We have been working through 11 crystals of space group Immm that contain oxygen to find one with a mean nearest-neighbour distance of 1.983 Å, within 0.020 Å, by calculating the mean nearest-neighbour distance of each candidate in turn with PBEsol in VASP 6.6.1.

The mean atomic mass of every candidate is already known and is listed in the table below.

| candidate | mean atomic mass (u) |
|---|---|
| TaNbRu2O8 | 50.33 |
| TaNbAl2O8 | 37.98 |
| HfSn3O8 | 55.22 |
| Ce2HfO6 | 61.64 |
| BaY2PtO5 | 65.58 |
| GePb3O8 | 68.52 |
| WGe3O8 | 44.14 |
| WSi3O8 | 33.01 |
| WMoSi2O8 | 38.66 |
| Ta3NbO8 | 63.65 |
| WSn3O8 | 55.66 |

For crystals of space group Immm that contain oxygen, previous results indicate that the mean nearest-neighbour distance tends to be larger where the mean atomic mass is higher, and the choice of the next candidate followed this trend.

The first candidate was WSi3O8, whose mean nearest-neighbour distance came out as 1.805 Å. Since the value lay below the target, the next candidate was WGe3O8, which has a higher mean atomic mass of 44.14 u, and its calculation returned 1.925 Å. Following a straight line through the previous two results, we looked for a mean atomic mass near 49.52 u. The best match left was TaNbRu2O8, with 50.33 u, and it gave 1.996 Å. With this result the sought crystal had been found, and no further candidates were examined.